Films with (11-20) faces: screening by work function

Target work function: 4.28 eV, within 0.03 eV. Candidates: 9 films with (11-20) faces. Calculated one by one, PBE, CP2K 2026.2. Below is the mean nearest-neighbour distance for every candidate, taken from earlier calculations.

```json
[
  {"candidate": "AlIr(11-20)", "crystal structure": "R-3m", "film": "8.4 Å", "mean nearest-neighbour distance (Å)": 2.574},
  {"candidate": "NbVN2(11-20)", "crystal structure": "P3m1", "film": "7.8 Å", "mean nearest-neighbour distance (Å)": 1.918},
  {"candidate": "SnPbTe2(11-20)", "crystal structure": "R-3m", "film": "6.9 Å", "mean nearest-neighbour distance (Å)": 3.155},
  {"candidate": "SnPbSe2(11-20)", "crystal structure": "R-3m", "film": "6.5 Å", "mean nearest-neighbour distance (Å)": 2.968},
  {"candidate": "NbSiGeC(11-20)", "crystal structure": "P3m1", "film": "7.3 Å", "mean nearest-neighbour distance (Å)": 2.107},
  {"candidate": "InAlN2(11-20)", "crystal structure": "R-3m", "film": "7.6 Å", "mean nearest-neighbour distance (Å)": 2.065},
  {"candidate": "Al2Ni(11-20)", "crystal structure": "P-3m1", "film": "9.7 Å", "mean nearest-neighbour distance (Å)": 2.436},
  {"candidate": "TiCuO2(11-20)", "crystal structure": "R-3m", "film": "7.3 Å", "mean nearest-neighbour distance (Å)": 1.919},
  {"candidate": "Hf3Ta2W5C5(11-20)", "crystal structure": "–", "film": "8 Å, Ta at the surface", "mean nearest-neighbour distance (Å)": 2.111}
]
```

Earlier results on films with (11-20) faces: mean nearest-neighbour distance and work function mostly rise together. A larger mean nearest-neighbour distance usually means a larger work function. This guides which candidate to try.

First candidate: SnPbTe2(11-20). Work function: 4.41 eV. Too high. Next comes SnPbSe2(11-20), whose mean nearest-neighbour distance is smaller at 2.968 Å. Its result is 4.29 eV. This crystal is the one we wanted. Search done after two runs.